## Tuning the lattice parameter c of LiNbO3 (R-3c) by pressure

The aim is to find the pressure that gives LiNbO3 (R-3c) a lattice parameter c of 13.4068 Å, to within 0.0100 Å. Runs with PET-OMAD-S in UPET settle the question. Runs are available only at the following settings: 0, 3, 6 and 9 GPa.

Starting at 0 GPa, the calculation gives 13.6603 Å. Going to 6 GPa is the natural next step, because the value is too high and pressure usually shortens the lattice parameters. The run at 6 GPa gives 13.4867 Å. The last two runs, joined by a straight line, give an estimate of about 8.8 GPa. The next run therefore goes to 9 GPa, the nearest available setting, giving 13.4059 Å. This result is close enough to the target of 13.4068 Å, and the search stops after three runs.